CoPt7 (Fm-3m): finding the biaxial strain in the (001) plane that gives the wanted volume per atom

At what biaxial strain in the (001) plane does the volume per atom of CoPt7 (Fm-3m) reach 15.210 Å³, within 0.010 Å³? We answer this with SevenNet-0 calculations in SevenNet. Keep the available settings in mind. They are -2, -1, 0, +1 and +2 %, and nothing in between.

At 0 %, the first run gives 15.270 Å³. With the value too high, we look to what we know: stretching a crystal usually gives it more volume. This points to -1 %, which gives 15.206 Å³. At -1 %, the value is 15.206 Å³. That meets the target of 15.210 Å³. It took two runs.